Runs with PBEsol in GPAW 26.7.0 determine at which biaxial strain in the (001) plane the density of AgMo (Cmmm) comes to 10.97 g/cm³, within 0.02 g/cm³. Runs can be made at -1.6, -0.8, 0, +0.8 and +1.6 % and at no other settings.

A first run at 0 % gives 10.79 g/cm³.

Because stretching a crystal usually lowers its density, a value that is too low points to the next setting, -1.6 %. It gives 10.97 g/cm³.

This satisfies the target within tolerance, and the search ends.